## Screening crystals of space group C2/m for a target volume per atom

The task is to find, among 11 crystals of space group C2/m, a crystal whose volume per atom is 18.019 Å³ within 0.300 Å³. Each candidate is calculated in turn with PET-OMat-S, using UPET.

Each candidate's mean atomic mass is available in advance, and the values are set out below.

| candidate | mean atomic mass (u) |
|---|---|
| Cd4Co3 | 89 |
| MnNiPd2O4 | 49 |
| BaNi2GeAs | 80 |
| AgAuPt2 | 174 |
| Lu2Si2O7 | 47 |
| NbV2FeO8 | 32 |
| HfV2IrO8 | 50 |
| FeReB8 | 33 |
| TiNbSi4 | 42 |
| LaMn2Ir2As12 | 90 |
| Cd4Ni3 | 89 |

Among crystals of space group C2/m, a higher mean atomic mass has mostly gone with a larger volume per atom in earlier results, and this guides which candidate to try.

1. For the first candidate, Cd4Co3, we obtain a volume per atom of 17.123 Å³.
2. That is too low, so we turn to a crystal with a higher mean atomic mass: LaMn2Ir2As12, whose mean atomic mass is 90 u. It gives 18.215 Å³.

This crystal is therefore the one we wanted, found after two runs.